I go through 13 films with (100) faces one by one, calculating the ionisation energy with LDA in SIESTA 5.4.2, until one is within 0.1 eV of 5.7 eV. I collect the band gap of each candidate from earlier calculations in the table below.

\begin{tabular}{lrrr}
\hline
candidate & crystal structure & film & band gap (eV) \\
\hline
K5Ba2Sb3(100) & I4/mmm & 11.6 Å & 0.4 \\
TaAlO4(100) & I-4m2 & 3.8 Å & 4.1 \\
ZrHfO4(100) & Pmmn & 3.5 Å & 3.6 \\
Cd2TeSe(100) & Pmn2\_1 & 8.9 Å & 1.5 \\
Al2Ga2In2As3P3(100) & – & 8 Å, P at the surface & 1.1 \\
Sc5InN6(100) & C2/m & 6.8 Å & 0.7 \\
Cd3Br4F2(100) & I4/mmm & 4.0 Å & 1.6 \\
HfO2(100) & P4\_2/nmc & 7.0 Å & 3.6 \\
GaInTe5(100) & I-4 & 7.9 Å & 0.9 \\
Al2Ga2In2Sb3As3(100) & – & 8 Å, Sb at the surface & 0.4 \\
Al2Ga2InP5(100) & Imm2 & 3.9 Å & 1.7 \\
HfWO4(100) & P4/nmm & 3.5 Å & 0.2 \\
Ca2SnO4(100) & Pbam & 8.6 Å & 1.7 \\
\hline
\end{tabular}

My choice follows earlier results for films with (100) faces, in which a larger band gap mostly came with a higher ionisation energy.

1. The first crystal I calculate is TaAlO4(100), with an ionisation energy of 7.9 eV.
2. Too high. I switch to a smaller band gap, choosing Ca2SnO4(100) at 1.7 eV: 5.8 eV.

It matches 5.7 eV within the tolerance, so this is the crystal I wanted.